## The biaxial strain in its plane required for a set mean nearest-neighbour distance in InS (single layer)

The task is to determine the biaxial strain in its plane that brings the mean nearest-neighbour distance of InS (single layer) to 2.562 Å, allowing a deviation of 0.001 Å. Each run is a PET-OMat-S calculation in UPET. Consider only 0, +0.8, +1.6 and +2.4 %, since runs at any other setting are not possible here.

At +2.4 %, the calculation yields 2.579 Å. With the value too high, the next setting is chosen on the side indicated by the fact that stretching a crystal usually moves its atoms apart. This is +1.6 %, and the result is 2.570 Å. Drawing a straight line through the last two results puts the target near +0.89 %. The closest setting available is +0.8 %. It gives 2.562 Å. Since this agrees with the target 2.562 Å within the tolerance, the search stops here.